We used VASP with PBEsol to work out which share of In replaced by Al gave InN (zinc blende) a lattice parameter a of 4.9869 Å, allowing 0.0300 Å either way. Only the settings 0, 25, 50, 75 and 100 % are admissible for the calculations.

We started at 75 % and got 4.5252 Å. Since the result was too low and one run said nothing about the direction, the next run went at 100 %. It came out at 4.3776 Å. That step went the wrong way, so we crossed to the other side and ran at 50 %. It gave 4.6747 Å. We were moving the right way without getting there yet, so we pushed on to 0 % and got 4.9889 Å. So 0 % did it, with 4.9889 Å. Interpolated between the runs, the exact value of 4.9869 Å sat at about 0.3 %.